**Search over pressure for a chosen shortest interatomic distance of ZnS (R3m)**

PBEsol calculations in the unnamed plane-wave code are used to find the pressure at which ZnS (R3m) has a shortest interatomic distance of 2.276 Å, to within 0.003 Å. Only the settings 0, 0.3, 0.7, 1.5, 3, 5 and 7.5 GPa are open for runs.

The first run, at 3 GPa, gives 2.291 Å.

So far the result is too high. Because pressure usually brings the atoms closer together, the search moves to 7.5 GPa. The result there is 2.256 Å.

The last two points put the target near 4.93 GPa on a straight line. Run at 5 GPa, the nearest available, gives 2.274 Å.

That is near enough to 2.276 Å, so the search ends after three runs.